**Determination of the biaxial strain in the (001) plane at which MgZnCd2Se4 (I-4) attains a specified strain normal to the plane**

The aim is to find the biaxial strain in the (001) plane at which MgZnCd2Se4 (I-4) has a strain normal to the plane of -1.72 %, to within 0.30 %. Calculations were performed with PBE using VASP 6.6.1. Calculations are available only at the following settings: -2.4, -1.2, +1.2 and +2.4 %.

The search begins at -2.4 %, where the result is 3.12 %. As a crystal that is stretched in a plane usually gets thinner across it, and the value obtained so far was too high, the search continued with +1.2 %. The result was -1.54 %. The result is close enough to -1.72 %, so no further runs are needed. The search took two runs.